# Solving for the biaxial strain in the (100) plane at which Sn3SeS2 (Immm) reaches a target density

Task: find the biaxial strain in the (100) plane that brings the density of Sn3SeS2 (Immm) to 5.69 g/cm³. The result may deviate by 0.01 g/cm³. We compute with PBEsol in VASP 6.6.1. The available settings are -3, -2, -1 and 0 %. No others can be used.

We start at 0 %. The result is 5.62 g/cm³.

The value so far is too low. We know that stretching a crystal usually lowers its density. The next setting is therefore -2 %. It gives 5.76 g/cm³.

The linear estimate from the last two runs is about -1.0 %. We run the nearest setting, -1 %. The result is 5.69 g/cm³.

This meets the target. The answer is -1 %, with 5.69 g/cm³. The search took three runs.

All runs from the steps above are collected below in the order in which they were made.

| strain (%) | density (g/cm³) |
|---|---|
| 0 | 5.62 |
| -2 | 5.76 |
| -1 | 5.69 |